# Choosing among crystals of space group I4/mmm by minimum direct gap

We search 9 crystals of space group I4/mmm for a minimum direct gap of 1.97 eV, with a tolerance of 0.20 eV, calculating one candidate at a time with LDA (VWN) in FLEUR MaX-R8.1. The geometries come from an earlier relaxation with PBEsol. Each candidate is listed below together with its mean atomic mass, which is known in advance.

| candidate | mean atomic mass (u) |
|---|---|
| Ca2ZnN2 | 34.7 |
| K2MgH4 | 15.2 |
| Y2AlN3 | 41.1 |
| Y2InN3 | 55.8 |
| Y2GaN3 | 48.3 |
| Ta2O5 | 63.1 |
| Li5BrCl4 | 25.6 |
| Mg2ZnO3 | 27.0 |
| Na2Li3F5 | 16.2 |

For crystals of space group I4/mmm, previous calculations suggest that as the mean atomic mass rises, the minimum direct gap tends to fall. We choose the next candidate on that basis.

The first candidate is K2MgH4, whose minimum direct gap comes out at 3.55 eV. The result is above the target, so we move to a crystal with a higher mean atomic mass. We choose Mg2ZnO3 (27.0 u), which gives 3.35 eV. The value lies above the target, and the next choice is therefore Ca2ZnN2, with a higher mean atomic mass of 34.7 u. Its result is 1.01 eV. Over three runs, no crystal matched. Taking the results and the search rule together, the mean atomic mass of the crystal sought ought to lie between 27.0 u and 34.7 u. No candidate left untried has a value in that range, so the search ends here. The best result was 1.01 eV, for Ca2ZnN2.